## Selecting one of the crystals that contain sulfur by its longitudinal speed of sound

Among 9 crystals that contain sulfur, I looked for one with a longitudinal speed of sound of 4.5 km/s within 0.1 km/s, calculating the longitudinal speed of sound with PET-OMat-S in UPET for one candidate at a time. The candidates and their known mean atomic masses are shown in the table below.

<table>
<tr><th>candidate</th><th>structure</th><th>mean atomic mass (u)</th></tr>
<tr><td>ZnCdHgS3</td><td>P3m1</td><td>79</td></tr>
<tr><td>AgBiS</td><td>Pnma</td><td>116</td></tr>
<tr><td>CdHg5S6</td><td>C2</td><td>109</td></tr>
<tr><td>GaInS3</td><td>R3c</td><td>56</td></tr>
<tr><td>Li6SeS2</td><td>I4/mmm</td><td>21</td></tr>
<tr><td>CuSbS2</td><td>R-3m</td><td>62</td></tr>
<tr><td>CaZnCr4S8</td><td>F-43m</td><td>41</td></tr>
<tr><td>Pb4TeSe2S</td><td>P4/mmm</td><td>143</td></tr>
<tr><td>Zn2Cd3Te2Se2S</td><td>Cm</td><td>91</td></tr>
</table>

Earlier results for crystals that contain sulfur show that those with a higher mean atomic mass mostly have a lower longitudinal speed of sound. I used this trend to guide the choice of candidates. The first candidate was ZnCdHgS3, for which I obtained a longitudinal speed of sound of 3.9 km/s. The result lies below the target, which calls for a lower mean atomic mass. I took CuSbS2, at 62 u, and its calculation gave 3.9 km/s. This is too low, so I turned to a crystal with a lower mean atomic mass: CaZnCr4S8, whose mean atomic mass is 41 u. It gave 5.4 km/s. A straight line through the last two results puts the target at a mean atomic mass of about 54 u. Of the remaining candidates, GaInS3 comes closest, at 56 u, and it gave 4.5 km/s. This matches the target of 4.5 km/s within the tolerance, so the search ended here after four runs.